The study seeks the biaxial strain in the (001) plane at which Zr3HfO8 (P1) has a volume per atom of 11.36 Å³, within 0.02 Å³. We run PBEsol in VASP to find it. Runs are available at -0.75, 0, +0.75 and +1.5 % and at no other setting.

We start at −0.75 % and obtain 11.04 Å³. With the value too low, the study turns to the side that the physics favours, because stretching a crystal usually gives it more volume. It runs +0.75 % and obtains 11.26 Å³. From the last two runs, a linear estimate puts the target at about +1.43 %. The run at +1.5 %, the nearest available setting, returns 11.36 Å³. The result lies within the tolerance, which ends the search after three runs.